**Crystals of space group P3m1 selected by their minimum direct gap**

One by one, 10 crystals of space group P3m1 are calculated with optB88-vdW in SIESTA 5.4.2, with the goal of finding a minimum direct gap of 2.31 eV within 0.07 eV. Earlier calculations provide the volume per atom for all of the candidates, summarised in the table that follows.

| candidate | volume per atom (Å³) |
|---|---|
| Ga3InSe2S2 | 25.499 |
| Si3PbC4 | 12.622 |
| Bi2Te2ICl | 36.518 |
| TiHgCO | 15.355 |
| Sn2SbAsTe5 | 32.837 |
| HfHgCO | 17.238 |
| Al2GaAsP2 | 22.169 |
| AlGa2N3 | 11.489 |
| Pb2SbAsTe5 | 33.731 |
| Ge2SbAsTe5 | 30.579 |

The choice of candidates is guided by earlier results for crystals of space group P3m1, in which a larger volume per atom usually came with a smaller minimum direct gap. We begin with Bi2Te2ICl, for which the calculation gives 1.01 eV. This is too low, so a crystal with a smaller volume per atom is chosen next: Al2GaAsP2, with a volume per atom of 22.169 Å³. It gives 1.46 eV. That falls short of the target, which points to a smaller volume per atom. The next candidate is AlGa2N3 (11.489 Å³), and it yields 2.27 eV. Since this result falls within the tolerance, this is the crystal that was sought, found after three runs.